### Finding the pressure that gives AlN (rock salt) a chosen density

The aim here is a density of 4.049 g/cm³ for AlN (rock salt), to within 0.005 g/cm³, by adjusting the pressure. Each trial is a calculation with PBE in SIESTA. The calculations can only be carried out at a fixed set of settings, namely 0, 1.5, 3 and 6 GPa.

The search opens at 0 GPa, with a result of 4.012 g/cm³. The value so far is too low. Since pressure raises the density, the next setting to try is 1.5 GPa, on the side this points to. It gives 4.035 g/cm³. Drawing a straight line through the two most recent results points to about 2.4 GPa. We take the closest setting, 3 GPa, and get 4.058 g/cm³. The target of 4.049 g/cm³ falls in the gap between two neighbouring settings, 1.5 GPa and 3 GPa. Both results stay outside the tolerance, so no setting qualifies. The best available is 3 GPa, giving 4.058 g/cm³, while a straight-line estimate between the two points to about 2.4 GPa.